The search covers 11 crystals of space group Pmmm and stops at one whose density is 10.503 g/cm³, within 0.200 g/cm³. Calculations use LDA in GPAW, one candidate per run. The table below gives the known mean atomic mass for every candidate.

```
candidate    mean atomic mass (u)
Hg3SiTe                    151.49
Al5Ir                       54.52
TiNbSi2                     49.24
MnFeCo3Pd3                  75.86
TaNbW2                     160.38
LiAlPbAs2                   78.19
TiVSi2                      38.74
Ti3NbSi2Ge2                 54.74
SrHfGa10Fe2                 76.79
Ga4CuRu                     73.92
TiTaSi2                     71.25
```

The choice of candidate follows a trend from earlier results for crystals of space group Pmmm: where the mean atomic mass is higher, the density is mostly higher as well.

Calculation of TiTaSi2 comes first and gives 8.148 g/cm³. With the value too low, SrHfGa10Fe2 follows, with a higher mean atomic mass of 76.79 u. It yields 7.856 g/cm³. The result for SrHfGa10Fe2 moved away from the target, against the rule of thumb, so mean atomic mass is not all that counts. The search continues. Since the value is below the target, a crystal with a higher mean atomic mass is chosen next. This is LiAlPbAs2, at 78.19 u, and it gives 5.381 g/cm³. Against expectation, LiAlPbAs2 moves the result away from the target. Since mean atomic mass does not account for everything, the search proceeds. Since the value is below the target, a crystal with a higher mean atomic mass is chosen next. This is Hg3SiTe, at 151.49 u, and it gives 10.577 g/cm³. The result is close enough to the target, and the search stops at this crystal.